We ask at which share of Zr replaced by Hf the band gap of BaZrS3 (Pnma) reaches 1.052 eV, within 0.009 eV. We answer this with PBEsol calculations in VASP. Calculations are available only at 0, 25, 50, 75 and 100 %.

We start at 100 %. This gives 1.103 eV. At the edge of the available range, the first setting gives a value above the target. The search is thus restricted to one side. Setting 50 % is tried next and yields 1.000 eV. The last two runs define a straight line. This line meets the target at about 75 %. We use 75 %, the nearest available setting, and obtain 1.046 eV. This agrees with the target within the tolerance, and the search ends.